For TiReSi (P-62m), the strain along [0001] under uniaxial stress is varied until the mean nearest-neighbour distance equals 2.5227 Å within 0.0004 Å. Each run uses optB88-vdW in VASP. Only the settings 0, +1, +2 and +3 % are accessible to the calculations.

Run 1 is made at 0 %. Result: 2.5198 Å. With the result too low, the search turns to the side indicated by physics: stretching a crystal usually moves its atoms apart. Accordingly, +1 % is run next and returns 2.5226 Å. That lies within the tolerance, so no further run is needed. Total: two runs.